The 12 crystals that contain nitrogen considered here are calculated one at a time with optB88-vdW in CP2K, until one gives an elastic constant C11 of 321.85 GPa within 10.00 GPa.

The following table gives, for each candidate, the formation energy as found in earlier calculations.

\begin{tabular}{lr}
\hline
candidate & formation energy (eV/atom) \\
\hline
YGaN2 (P-4m2) & -1.0142 \\
TiN (rock salt) & -2.0293 \\
SrSiN2 (P4/nmm) & -1.0736 \\
Pt2BrN (P-4m2) & 0.3643 \\
ZrHfCN (P3m1) & -1.4675 \\
HgSiBiN (P3m1) & 0.4580 \\
Pt2NCl (P-4m2) & 0.2211 \\
ZrGeN2 (R-3m) & -0.7678 \\
HfGeN2 (R-3m) & -0.8674 \\
ZrN (rock salt) & -2.0243 \\
GeSnN2 (R-3m) & 0.5139 \\
Ge3N4 (Fd-3m) & 0.0157 \\
\hline
\end{tabular}

In earlier results for crystals that contain nitrogen, those with a higher formation energy have mostly shown a lower elastic constant C11. The search makes use of this.

ZrGeN2 is taken first. Its elastic constant C11 is 307.25 GPa. The value lies below the target, so HfGeN2, whose formation energy of -0.8674 eV/atom is lower, is calculated next, giving 328.65 GPa. With the target of 321.85 GPa met within the tolerance, the search ends here, after two runs, with this crystal.